This entry determines, by calculations with rev-vdW-DF2 in Quantum ESPRESSO 7.5, the pressure that brings the volume per atom of AlB7P8 (Pmm2) to 15.928 Å³ within 0.090 Å³. Results can be obtained at 0, 1, 2 and 4 GPa and at no other setting.

The first calculation, at 0 GPa, yields 16.919 Å³. The last value was too high, and pressure lowers the volume per atom. Accordingly, 1 GPa is tried next and yields 16.328 Å³. A straight line through the last two runs reaches the target at about 1.7 GPa. The nearest available setting, 2 GPa, gives 15.873 Å³. The result meets the target within the tolerance, and the search stops here, after three runs.